# Finding the share of Si replaced by In that gives Si5Ge3 (P-43m) a set lattice parameter a

We want to find the share of Si replaced by In at which the lattice parameter a of Si5Ge3 (P-43m) reaches 5.55 Å, within 0.01 Å. We answer this with calculations using r2SCAN in VASP 6.6.1. The runs are limited to 0, 5, 10 and 20 %.

We start at 20 %. The result is 5.67 Å.

The search started at one end of the range, and the result was too high. That leaves only the settings on one side. I chose 5 % for the next run. The result was 5.55 Å.

So the target of 5.55 Å is met within the tolerance. It took two runs.